Which of 14 crystals that contain indium has a formation energy of -0.6147 eV/atom, within 0.0600 eV/atom? We calculate the formation energy candidate by candidate with PET-OMAD-S+D3(BJ) in UPET 0.3.1.

The following table gives the mean nearest-neighbour distance of the candidates, as obtained in earlier calculations.

```
candidate,structure,mean nearest-neighbour distance (Å)
ScIn2N3,Cmc2_1,2.0965
AlGaInN3,P2_1,1.9338
In3AsP2,Imm2,2.5341
AlGa3In2As6,P31m,2.4526
YGaIn4N6,P-3m1,2.2812
InB7N8,Cm,1.4880
LuInN2,I4_1/amd,2.2778
Y2Sc4GaInN8,Pm,2.2312
ScAl4GaIn2N8,Cm,1.9249
Sc3AlInN5,Cm,2.1413
Al3In5P4N4,P3m1,2.1849
GaInSbP,Cm,2.4578
Ga4In4As7P,Pm,2.4644
Al2In2AsP3,Amm2,2.4114
```

Among crystals that contain indium, a larger mean nearest-neighbour distance mostly goes with a higher formation energy, according to earlier results. We use this to pick the next candidate. We start with GaInSbP. The calculation gives -0.0920 eV/atom. The result lies above the target. We move to a smaller mean nearest-neighbour distance and choose Al3In5P4N4 (2.1849 Å), which yields -0.1856 eV/atom. This is too high, so we take a crystal with a smaller mean nearest-neighbour distance next: AlGaInN3, whose mean nearest-neighbour distance is 1.9338 Å. It gives -0.7657 eV/atom. The result lies below the target. We move to a larger mean nearest-neighbour distance and choose ScIn2N3 (2.0965 Å), which yields -0.6531 eV/atom. This crystal is the one the search looks for, and the search ends after four runs.